Target for Al2GaAs3 (Imm2): density of 4.17 g/cm³, tolerance 0.01 g/cm³. The setting varied is biaxial strain in the (001) plane. Calculations use PET-MAD-S 1.6 in UPET. Only 0, +1, +2 and +3 % are open for calculation.

The starting run, at 0 %, yields 4.21 g/cm³. As stretching a crystal usually lowers its density, a value that is too high calls for a step toward +2 %. That run gives 4.13 g/cm³.

A straight line through the last two runs reaches the target near +1.0 %. Nearest available setting +1 % gives 4.17 g/cm³. This is within tolerance of the target, so the search ends.